For MnS (NiAs type), we vary the pressure until the lattice parameter c matches 5.6181 Å within 0.0100 Å. All runs use PBEsol in Quantum ESPRESSO 7.5. The available settings are limited to 0, 2.5, 5, 7.5 and 10 GPa.

A first run at 0 GPa gives a value of 5.7234 Å. The current value is too high. Since pressure usually shortens the lattice parameters, the next run uses 5 GPa and gives 5.5645 Å. A linear estimate from the last two runs places the target near 3.3 GPa. We run the closest available setting, 2.5 GPa, and obtain 5.6234 Å. The result meets the target of 5.6181 Å within the tolerance, so the search stops after three runs.